# Identifying a crystal with a prescribed band gap among crystals that contain magnesium

We searched among 12 crystals that contain magnesium for one with a band gap of 2.805 eV, within 0.100 eV, calculating the band gap with r2SCAN+D3(BJ) in the unnamed plane-wave code for one candidate at a time. The mean atomic mass of each candidate is already known and is listed in the following table.

| candidate | mean atomic mass (u) |
|---|---|
| MgSe (rock salt) | 51.6 |
| Mg2GeSnO6 (C2/m) | 33.6 |
| MgSn3O4 (Pmm2) | 55.6 |
| Mg2SiGeN4 (I-4) | 25.7 |
| MgCdCl4 (C2/m) | 46.4 |
| Mg4TeS3 (Pm) | 40.1 |
| MgSnO2 (Pmm2) | 43.8 |
| MgHgBi (half-Heusler) | 144.6 |
| MgGaInO4 (R3m) | 39.0 |
| MgSnO2 (P4mm) | 43.8 |
| Mg6Se5S (R3) | 47.7 |
| MgS (P6_3mc) | 28.2 |

Earlier results for crystals that contain magnesium link a higher mean atomic mass to a smaller band gap in most cases, and this tendency served as a guide in choosing among them.

For the first candidate, Mg2GeSnO6, we obtain a band gap of 3.268 eV. This is above the target, so we turned to a crystal with a higher mean atomic mass, namely MgSnO2 (Pmm2) (43.8 u), which gives 1.582 eV. A straight line through the last two results puts the target at a mean atomic mass of about 36.4 u. Of those left, MgGaInO4 comes nearest (39.0 u), and it gives 2.819 eV. Its value matches the target of 2.805 eV within the tolerance, so this is the crystal that was sought.